The question is at which biaxial strain in the (0001) plane the volume per atom of NaInS2 (R-3m) reaches 21.9 Å³, within 0.1 Å³. Calculations with PET-MAD-S 1.6 in UPET 0.3.1 answer it. Calculations are available only at 0, +1, +2 and +3 %, so the answer must be chosen from these settings.

The search begins at 0 % with a value of 21.1 Å³.

The value so far is too low. Since stretching a crystal usually gives it more volume, the next run uses +1 %, which gives 21.3 Å³.

Still short of the target, the search continues in the same direction at +2 %, which yields 21.6 Å³.

A straight line through the last two runs reaches the target near +3.0 %. The nearest available setting, +3 %, gives 21.9 Å³.

This meets the target of 21.9 Å³ within the tolerance, and no further runs are needed.